Which of 11 point defects in crystals that contain antimony reaches a maximum gap near the Fermi level of 1.404 eV, within 0.050 eV? r2SCAN calculations in VASP test one candidate at a time.

Each candidate's change in volume per atom, taken from earlier calculations:

| candidate | crystal structure | defect | change in volume (%) |
|---|---|---|---|
| B3SbAs2 | P3m1 | Sn-doped, cell of 24 atoms | 2.264 |
| AlGa3Sb4 | P-43m | Sn-doped, cell of 32 atoms | 2.316 |
| Li3SbS3 | R-3 | Mg-doped, cell of 28 atoms | -6.064 |
| Al4SbAsP2 | R3m | Se-doped, cell of 32 atoms | -1.805 |
| AgSbO3 | Fd-3m | Ge-doped, cell of 40 atoms | -2.009 |
| AlSb | zinc blende | P-doped, cell of 32 atoms | -2.261 |
| GaAlSb2 | Cm | 12.5% Si | -3.216 |
| BaCdSbF | P4/nmm | 12.5% Si | -1.185 |
| AlGaInSb3 | Cm | Mg-doped, cell of 24 atoms | -0.788 |
| Al3BiSbAs | P3m1 | Zn-doped, cell of 24 atoms | -0.752 |
| IrSb3 | Im-3 | Pb-doped, cell of 32 atoms | 0.601 |

Among point defects in crystals that contain antimony, those whose change in volume per atom is larger have mostly shown a smaller maximum gap near the Fermi level in earlier results. The search uses this as a guide.

First up is Mg-doped Li3SbS3, at 2.055 eV. To come down, the next choice is P-doped AlSb, whose change in volume per atom of -2.261 % is larger. It gives 1.427 eV. This is the crystal that was wanted, and the search ends.